# Searching crystals that contain lead for a chosen Debye temperature

We looked among 10 crystals that contain lead for one whose Debye temperature came to 202.3 K, within 10.0 K, calculating one candidate after another with SevenNet-0 in SevenNet.

For each candidate, the mean nearest-neighbour distance was known from previous calculations. These values are collected in the following table.

```
candidate     structure  mean nearest-neighbour distance (Å)
Pb3BPO3        P6_3/mmc                               2.0640
HfSiGePbO8          P-1                               1.8840
SrRu2PbO6          Imm2                               2.1131
SrPb2F6           P-3m1                               2.5554
SiPbB2O6            R-3                               1.5488
Pb6SeS5            P2/m                               3.0099
FePb3S4            Cmmm                               2.7373
Ca6SnPbO2         Fm-3m                               2.6314
SrPb3O4           Pm-3m                               2.6276
Cs2CdPbBrCl5       Pmmm                               2.9486
```

This rule held for crystals that contain lead in earlier results: those with a larger mean nearest-neighbour distance mostly had a lower Debye temperature. It shaped the order of the search.

First came SrRu2PbO6, and its Debye temperature turned out to be 307.9 K.

Since the value was above the target, SrPb2F6 was tried next, with a larger mean nearest-neighbour distance of 2.5554 Å. The result was 257.7 K.

With the result too high, the next pick was FePb3S4, whose mean nearest-neighbour distance was larger at 2.7373 Å. It gave 204.8 K.

This crystal met the target, and the search ended there.